At what biaxial strain in the (111) plane does the minimum direct gap of BaTiO3 (cubic perovskite) come to 1.757 eV, within 0.007 eV? To answer this, we carried out WC calculations with FLEUR. All structures were taken from an earlier relaxation with PBE. The setting can take only the values -3, -2, -1 and 0 %, and no other values were available for the calculations.

A first run at −3 % gives 1.704 eV.

Because the first run was made at an extreme setting and its value came out too low, the search can move in one direction only. With −1 %, the result is 1.807 eV.

Fitting a straight line to the last two points gives an estimate of about −2.0 %. The next run is at the nearest available setting, −2 %, and gives 1.762 eV.

The result falls within the tolerance, which completes the search after three runs.